Target: a band gap of 4.35 eV for Na4TeO5 (P-1), within 0.03 eV. To get there, the pressure is changed and each run is calculated in GPAW 26.7.0 with HSE06@PBE. Geometries come from an earlier relaxation with PBE. Calculations are limited to 0, 4, 8, 12 and 16 GPa.

Run 1, at 0 GPa, yields 3.60 eV. With the first run at the end of the range and the result too low, the search can only go one way. 4 GPa comes next and gives 3.85 eV. Drawing a straight line through the two latest results points to roughly 12.0 GPa. At 12 GPa, the nearest setting, the value is 4.25 eV. Not yet at the target, though the trend is right. At 16 GPa the result is 4.42 eV. No setting meets the tolerance. The target of 4.35 eV lies between the results of 12 GPa and 16 GPa, which are neighbours, but neither is close enough. Closest is 16 GPa, at 4.42 eV. A straight line between the two results reaches the target at about 14.4 GPa.

Each run from the steps above appears here in sequence.

| pressure (GPa) | band gap (eV) |
|---|---|
| 0 | 3.60 |
| 4 | 3.85 |
| 12 | 4.25 |
| 16 | 4.42 |